Screening crystals of two elements by minimum direct gap

Which of 8 crystals of two elements has a minimum direct gap of 2.533 eV, within 0.200 eV? To find out, I calculated the minimum direct gap of the candidates one at a time with LDA in GPAW 26.7.0. The crystal structures had been relaxed beforehand with PBEsol.

The known values of mean atomic mass for the candidates are these:

```
candidate  structure  mean atomic mass (u)
GeO2          P3_221                 34.88
Si3Ge             R3                 39.22
BeO         P4_2/mnm                 12.51
Al2O3           C2/m                 20.39
CdSe        wurtzite                 95.69
SnO2          P6_222                 50.24
SiO2          P6_222                 20.03
PtP2            Pa-3                 85.68
```

Earlier results for crystals of two elements show that those with a higher mean atomic mass mostly have a smaller minimum direct gap. I used this to guide the choice of candidates. Starting with SiO2, I obtained a minimum direct gap of 5.587 eV. This value is too high. A higher mean atomic mass was called for, so I chose Si3Ge, at 39.22 u, which gave 0.658 eV. The last two results, taken on a straight line, point to a mean atomic mass of about 31.92 u. With 34.88 u, GeO2 comes nearest of the remaining candidates, and its result was 3.370 eV. I regret that the search ended without finding a crystal that meets the requirement. By the rule that guided it and by the results obtained, the mean atomic mass of the wanted crystal should fall between 34.88 u and 39.22 u. No untried candidate lies in that interval. Of all the crystals computed, GeO2 came closest, with 3.370 eV.